This entry records a search among 13 crystals of two elements for a bulk modulus of 308 GPa, within 8 GPa. I run PBEsol in the unnamed plane-wave code for one candidate at a time.

The shortest interatomic distance of each candidate is known from earlier calculations:

```
candidate,shortest distance (Å)
TiSi2 (Fddd),2.52
LaN (rock salt),2.62
TiRu (CsCl type),2.64
Nb4N3 (I4/mmm),2.15
InN (zinc blende),2.16
Al12W (Im-3),2.71
RuB2 (Pmmn),1.81
Cu3Si (P6_3/mmc),2.51
MgO (P6_3/mmc),2.02
TiAl2 (Cmmm),2.70
K2S (antifluorite),3.18
AlRh (CsCl type),2.57
Ta2N (P-3m1),2.15
```

The choice is guided by earlier results for crystals of two elements, where a larger shortest interatomic distance has mostly come with a lower bulk modulus.

The first candidate is AlRh, and its bulk modulus comes out as 212 GPa. The value falls short, so the next candidate is InN, with the smaller shortest interatomic distance of 2.16 Å. I get 135 GPa. InN did not behave as the rule of thumb predicts and moved the value away from the target. I conclude that the shortest interatomic distance is not everything and continue. To bring the value up I go to a smaller shortest interatomic distance: RuB2 at 1.81 Å gives 301 GPa. That matches the target of 308 GPa, so the search ends here after three runs.